Searching crystals of space group Pnma for a chosen effective hole mass

Which of 8 crystals of space group Pnma has an effective hole mass of 1.4 mₑ, to within 0.1 mₑ? We calculate the effective hole mass for one candidate at a time, using PBE in GPAW 26.7.0.

Before we begin, it helps to look at the band gap of each candidate, known from earlier calculations.

<table>
<tr><th>candidate</th><th>band gap (eV)</th></tr>
<tr><td>AgTe</td><td>0.340</td></tr>
<tr><td>SnAs2S4</td><td>0.696</td></tr>
<tr><td>KSrVO4</td><td>3.737</td></tr>
<tr><td>ZnTeO4</td><td>1.100</td></tr>
<tr><td>LiZnF3</td><td>4.000</td></tr>
<tr><td>FeHO2</td><td>0.478</td></tr>
<tr><td>PbAs2S4</td><td>0.784</td></tr>
<tr><td>KSn3P3</td><td>1.070</td></tr>
</table>

Among crystals of space group Pnma, a larger band gap has mostly gone with a larger effective hole mass in earlier results, and this helps us decide what to try next.

We begin with SnAs2S4, which gives an effective hole mass of 1.8 mₑ.

Too high. Following the rule of thumb, we move to a smaller band gap and try AgTe (0.340 eV), which gives 0.8 mₑ.

A linear estimate from the last two results suggests a band gap of about 0.554 eV. Among those left, FeHO2 is nearest at 0.478 eV. Its result is 1.4 mₑ.

This lies within the tolerance, so we have found our crystal after three runs.